Aim: among 12 crystals of space group P-6m2, find one with a transverse speed of sound of 2.406 km/s, within 0.100 km/s. Candidates are calculated one by one with r2SCAN in the unnamed code.

Earlier calculations already provide the volumes per atom of the candidates, shown here:

| candidate | volume per atom (Å³) |
|---|---|
| Nb3MoN4 | 10.5 |
| VW2N3 | 9.7 |
| TaMo3N4 | 10.2 |
| VMo3N4 | 9.7 |
| LaPtSb | 25.6 |
| NbW2C3 | 10.8 |
| Ta2VN3 | 10.1 |
| TiNbAlC | 14.1 |
| Na6BiSb | 29.9 |
| NbMo3N4 | 10.2 |
| LuGaIn2O6 | 12.8 |
| HfTaNb2N4 | 10.9 |

Among crystals of space group P-6m2, those whose volume per atom is larger have mostly shown a lower transverse speed of sound in earlier results. The search uses this as a guide.

Starting with NbMo3N4, the calculated transverse speed of sound is 5.078 km/s. The result is too high. Next comes LaPtSb, whose volume per atom is larger (25.6 Å³). It gives 1.768 km/s. To go up, the next choice is TiNbAlC, whose volume per atom of 14.1 Å³ is smaller. It gives 4.834 km/s. Outcome: none. By the search rule and the results so far, the volume per atom should lie between 14.1 Å³ and 25.6 Å³. No remaining candidate has a volume per atom in that interval. The nearest value came from LaPtSb (1.768 km/s).